### Finding the thickness of a film with (0001) faces that gives MgSnO3 (R-3) a chosen band gap

The aim is to find the thickness of a film with (0001) faces at which MgSnO3 (R-3) has a band gap of 3.01 eV, within 0.01 eV. Method: revPBE+D3(BJ) in CP2K. All geometries come from an earlier relaxation with PBEsol. Calculations can be done at 4.7, 9.4, 14.1 and 18.8 Å and at no other setting.

The first run, at 9.4 Å, gives 3.12 eV. That is too high, and one run does not show which way to go. A second run at 4.7 Å gives 3.20 eV. The last step moved away from the target, so the search turns to 14.1 Å on the other side. It gives 3.01 eV. That result is close enough to 3.01 eV. The search stops after three runs.